### Screening crystals that contain ruthenium for a target net spin moment per atom

The task is to identify, among 10 crystals that contain ruthenium, a crystal whose net spin moment per atom equals 0.221 μB within 0.040 μB. Calculations are performed with r2SCAN in VASP 6.6.1 for one candidate at a time. The crystal structures were taken from an earlier relaxation with PBEsol. The table below gives, for each candidate, the density of states near the Fermi level obtained in earlier calculations.

```
candidate          DOS within 0.2 eV of the Fermi level (states/eV per atom)
AlRuBi2O6 (R-3)                                                          0.4
FeRuBi2O6 (R3)                                                           0.6
Sr2ZrRuO6 (I4/m)                                                         0.3
GaRu3 (Fm-3m)                                                            0.9
Co2NiRu (P-6m2)                                                          1.0
CoCuRu2 (Pmm2)                                                           1.0
AlRuBi2O6 (C2/m)                                                         0.2
RuSnPb2O6 (C2/m)                                                         0.3
VFeRu2 (Heusler)                                                         0.4
ZrMn2Ru4Mo (R-3m)                                                        0.6
```

In earlier results for crystals that contain ruthenium, those with a higher density of states near the Fermi level have mostly shown a larger net spin moment per atom too, and the selection of candidates relies on this.

For FeRuBi2O6, with which the search opens, the result is 0.487 μB.

Since the result lies above the target, we turn to a crystal with a lower density of states near the Fermi level, namely VFeRu2 at 0.4 states/eV per atom. It gives 1.169 μB.

For VFeRu2 the result departs from the target instead of approaching it, so the density of states near the Fermi level cannot be all that matters. The search goes on from here. Since the result lies above the target, we turn to a crystal with a lower density of states near the Fermi level, namely AlRuBi2O6 (C2/m) at 0.2 states/eV per atom. It gives 0.104 μB.

Since the result lies below the target, we turn to a crystal with a higher density of states near the Fermi level, namely Sr2ZrRuO6 at 0.3 states/eV per atom. It gives 0.200 μB.

This crystal thus meets the target within the tolerance, which concludes the search after four runs.